To identify a crystal with an effective electron mass of 0.108 mₑ (tolerance 0.020 mₑ) among 10 crystals of four elements, PBEsol calculations were run in VASP for one candidate at a time. The minimum direct gap of each candidate, known from earlier calculations, is listed below.

```json
[
  {"candidate": "Sr2YSbO6", "structure": "Fm-3m", "minimum direct gap (eV)": 3.71},
  {"candidate": "Ga4InAsP4", "structure": "R3m", "minimum direct gap (eV)": 0.82},
  {"candidate": "Al3AuAs2Se2", "structure": "P-4m2", "minimum direct gap (eV)": 0.45},
  {"candidate": "ZnCd2HgS4", "structure": "Cm", "minimum direct gap (eV)": 0.35},
  {"candidate": "Zn3AlGaO6", "structure": "R3m", "minimum direct gap (eV)": 1.28},
  {"candidate": "LaLuSi2O7", "structure": "C2", "minimum direct gap (eV)": 4.65},
  {"candidate": "Sc2AlInS6", "structure": "R3", "minimum direct gap (eV)": 1.45},
  {"candidate": "LaTaSn2O6", "structure": "R-3", "minimum direct gap (eV)": 2.47},
  {"candidate": "AlB2As2P", "structure": "P3m1", "minimum direct gap (eV)": 1.55},
  {"candidate": "Cs2Al2Sb2O7", "structure": "P-3m1", "minimum direct gap (eV)": 3.60}
]
```

Earlier results for crystals of four elements had shown a tendency for those with a larger minimum direct gap to have a larger effective electron mass as well, and the search made use of this.

Starting with LaLuSi2O7, we obtained 0.511 mₑ. The value was above the target. A crystal with a smaller minimum direct gap, LaTaSn2O6 at 2.47 eV, was calculated next and yielded 0.467 mₑ. The result was too high, so a crystal with a smaller minimum direct gap was chosen next: Al3AuAs2Se2, with a minimum direct gap of 0.45 eV. It gave 0.076 mₑ. From the last two results, a straight line indicated a minimum direct gap of about 0.62 eV. Of the crystals not yet calculated, Ga4InAsP4 (0.82 eV) was closest and gave 0.098 mₑ. At 0.098 mₑ, the value for Ga4InAsP4 satisfied the target.